From a pool of 13 crystals that contain silicon, one candidate at a time is calculated with PBE+D4 in CP2K 2026.2, with the goal of finding a volume per atom of 12.271 Å³ to within 0.200 Å³.

Known values of the mean atomic mass for all candidates are summarised as follows.

| candidate | mean atomic mass (u) |
|---|---|
| Ga2SiO5 (Pnma) | 30.9 |
| SiC (rock salt) | 20.0 |
| SiO2 (P3_221) | 20.0 |
| In2SiO5 (Pnma) | 42.2 |
| SiC (P6_3mc) | 20.0 |
| Al2SiO5 (Pnma) | 20.3 |
| SrAuSi3 (I4mm) | 73.8 |
| MgSiN2 (I-42d) | 20.1 |
| CdSiN2 (R3m) | 42.1 |
| SiC (WC type) | 20.0 |
| SiC (Cm) | 20.0 |
| ZnSiN2 (R3m) | 30.4 |
| Si2N2O (Cmc2_1) | 20.0 |

Among crystals that contain silicon, previous calculations show that a higher mean atomic mass generally accompanies a larger volume per atom. The selection is informed by this correlation. For the first candidate, SiC (P6_3mc), the calculated volume per atom is 10.272 Å³. Since the result lies below the target, the next candidate should have a higher mean atomic mass. The choice is Ga2SiO5 (30.9 u), giving 11.490 Å³. A linear estimate from the last two results suggests that the target corresponds to a mean atomic mass near 37.9 u. The nearest remaining candidate is CdSiN2, with 42.1 u, which yields 12.273 Å³. This crystal therefore meets the criterion of 12.271 Å³, and the search concludes after three runs.